Target: a density of 6.141 g/cm³ ± 0.020 g/cm³ for ZnTe (P6_3mc). Setting varied: pressure. Method: PBEsol in the unnamed plane-wave code. Runs are available only at 0, 1, 2 and 4 GPa.

The first run, at 0 GPa, gives 5.743 g/cm³. The current value is too low, and pressure raises the density. This points to 2 GPa as the next setting. It gives 5.956 g/cm³. From the last two runs, a straight line places the target at roughly 3.7 GPa, so the nearest available setting, 4 GPa, is run next and gives 6.147 g/cm³. The search is complete after three runs, since this value is within the tolerance.